**Crystals of two elements: a search on bulk modulus**

There are 13 crystals of two elements to choose from. We want one whose bulk modulus is 82.15 GPa, to within 7.00 GPa. The bulk modulus is calculated for each candidate in turn, with UPET at the PET-OMat-S level.

The table below shows the volume per atom for each candidate. These values come from earlier calculations.

```
candidate,volume per atom (Å³)
CoNi7 (Fm-3m),10.77
Cu3Pd7 (C2),14.42
NbW (Cmmm),17.08
Cu7Rh (Fm-3m),12.21
Cu3Au2 (C2/m),14.37
WSi (WC type),14.90
Ga12W (Im-3),17.72
Fe4Pt (I4/mmm),12.66
NiIr3 (P4/mmm),13.63
FeAu3 (Cu3Au type),16.84
Cu3Pb (R-3m),15.91
Zn3In2 (R-3m),21.43
CrAu7 (Fm-3m),17.60
```

Earlier results for crystals of two elements show a trend. Those with a larger volume per atom mostly have a lower bulk modulus. We use this to guide the choice. We start with Ga12W. The result is 51.11 GPa. Since the value is too low, we look for a smaller volume per atom. FeAu3 has 16.84 Å³. It gives 131.26 GPa. A straight line through the last two results puts the target at a volume per atom of about 17.38 Å³. Of the remaining candidates, CrAu7 comes nearest (17.60 Å³). It gives 85.04 GPa. This is the crystal the search was after. It took three runs to find it.